Search over thickness of a film with (100) faces for a given ionisation energy of ZrO2 (P4_2/nmc)

This section determines, by revTPSS calculations in VASP 6.6.1, the thickness of a film with (100) faces that brings the ionisation energy of ZrO2 (P4_2/nmc) to 5.63 eV with a tolerance of 0.04 eV. The geometries used here are not relaxed with the same method as the properties. They come from an earlier relaxation with PBE. Runs may be carried out at 5.4, 9.1, 12.7 and 16.3 Å, and at no other settings.

A first calculation at 12.7 Å returns 5.52 eV. That is too low, but which way to go is not yet known from one run. A trial at 9.1 Å gives 5.03 eV.

Reversing direction after a step the wrong way, a run at 16.3 Å gives 5.64 eV. This falls within tolerance, so the search is complete after three runs.